Which of 11 crystals that contain titanium has a formation energy of -2.89 eV/atom, within 0.10 eV/atom? To answer this, PBE calculations in Quantum ESPRESSO were run for one candidate at a time.

Each candidate's mean nearest-neighbour distance, as obtained in earlier calculations, is given in the following table.

```
candidate           mean nearest-neighbour distance (Å)
HfTi3O8 (Immm)                                    1.974
TiRu (CsCl type)                                  2.668
Ti2Ga (P6_3/mmc)                                  2.654
Ti3NbN4 (I4/mmm)                                  2.130
Sr2TiNbS6 (P4/mmm)                                2.582
Ti2FeMo (P2/m)                                    2.567
TiTaO4 (Cmmm)                                     2.012
TiCuAs (P6_3/mmc)                                 2.467
ZrTiNbN3 (Imm2)                                   2.178
Sr2TiPbO6 (P4mm)                                  2.103
Ti2Ta2CN (Pm)                                     2.120
```

Among crystals that contain titanium, a larger mean nearest-neighbour distance had mostly gone with a higher formation energy in earlier results. The search used this as a guide, within crystals that contain titanium only.

The first candidate was Sr2TiNbS6, with a calculated formation energy of -1.44 eV/atom.

The result lay above the target. The next candidate, ZrTiNbN3, had a smaller mean nearest-neighbour distance (2.178 Å) and gave -1.48 eV/atom.

Too high. A smaller mean nearest-neighbour distance was sought, and HfTi3O8, at 1.974 Å, gave -3.13 eV/atom.

Linear estimate of the mean nearest-neighbour distance at the target: about 2.004 Å. Nearest remaining candidate: TiTaO4 (2.012 Å). Result: -2.85 eV/atom.

It matched -2.89 eV/atom within the tolerance, which identified it as the crystal looked for. The search took four runs.